I need the biaxial strain in the (111) plane at which MnIrSb (half-Heusler) has a mean nearest-neighbour distance of 2.601 Å, with a tolerance of 0.001 Å. To find it I ran PBEsol calculations in GPAW 26.7.0 at several settings. Runs are available only at 0, +0.75, +1.5 and +2.25 %.

Starting point: 0 %, with a result of 2.609 Å.

The first run was at the end of the setting range, and its value was too high. With only one direction left, I moved to +0.75 %, which gave 2.601 Å.

That is within tolerance, so I stopped there.